**Finding the strain along [001] under uniaxial stress that gives W3MoTe8 (Imm2) a target volume per atom**

Goal: a volume per atom of 25.388 Å³ (tolerance 0.020 Å³) for W3MoTe8 (Imm2), by adjusting the strain along [001] under uniaxial stress. Method: rev-vdW-DF2 in VASP. In this setup, runs are possible only at -2.25, -1.5, -0.75 and 0 %.

I began with a run at 0 %, which gave 25.436 Å³. The last value was too high. Because stretching a crystal usually gives it more volume, I chose -0.75 % for the next run, and it gave 25.315 Å³. I found no setting that gives 25.388 Å³ within the tolerance. The settings -0.75 % and 0 % are adjacent, and their results lie on either side of the target without reaching it. Of the two, 0 % comes closest with 25.436 Å³. Interpolating linearly, the target would be reached at about -0.30 %.